Calculations (PBEsol, the unnamed code) are used to find at which biaxial strain in the (001) plane the density of Be2SiSnP4 (I-4) equals 3.263 g/cm³, to within 0.006 g/cm³. The available settings are limited to 0, +1, +2 and +3 %.

The first run is made at 0 %. Result: 3.339 g/cm³. Result so far: too high. It is known that stretching a crystal usually lowers its density. Accordingly, +1 % was run next and gave 3.300 g/cm³. A straight line through the last two runs reaches the target at about +1.9 %. The nearest available setting, +2 %, gives 3.264 g/cm³. The value is within the tolerance, and the search was stopped here, after three runs.